Goal: a lattice parameter a of 3.1563 Å (within 0.0030 Å) for WSi2 (I4/mmm), reached by changing the pressure. Calculations were done with r2SCAN in VASP. Runs were only possible at 0, 4, 8, 12 and 16 GPa.

The first run, at 0 GPa, gave 3.2077 Å. Because pressure usually shortens the lattice parameters and the last result was too high, the next setting followed directly: 4 GPa. Its run gave 3.1890 Å. Drawing a straight line through the last two results put the target near 11.0 GPa. The closest setting we could use was 12 GPa. It gave 3.1554 Å. This was close enough to 3.1563 Å, which ended the search after three runs.